This section determines, by calculation with PBEsol in GPAW, the biaxial strain in its plane that gives PtSn2Se4S2 (single layer) a film height of 3.193 Å to within 0.005 Å. At settings other than 0, +0.8, +1.6 and +3.2 %, no runs could be done.

The search begins at 0 %, where the result is 3.207 Å.

Since the search began at an end of the range and the result there is too high, only one side of the range is left to examine. The calculation at +0.8 % gives 3.183 Å.

The search ends without a setting that satisfies the tolerance. The results for 0 % and +0.8 %, which are neighbours in the available range, enclose the target of 3.193 Å. The closer one belongs to +0.8 % and equals 3.183 Å. The linear estimate for the target is +0.47 %.